The aim is to locate the strain along [0001] under uniaxial stress for which the minimum direct gap of BiSbTe2Se (R3m) comes to 0.336 eV within 0.005 eV, using GLLB-SC in GPAW. Before these calculations, all structures had been relaxed with PBE+D3(BJ). Keep in mind that the available settings are limited to -2.4, -1.2, 0, +1.2 and +2.4 %.

The search begins at -1.2 %, which gives 0.233 eV. That is lower than wanted. To find out in which direction to move, a second run was done at 0 %, with the result 0.234 eV.

The last step went the right way but not far enough, so the next run is further on at +1.2 %, giving 0.268 eV. A linear estimate from the last two results points to roughly +3.6 %. Running at +2.4 %, the nearest setting to that, gives 0.333 eV. That meets the target within the tolerance, so we can stop here.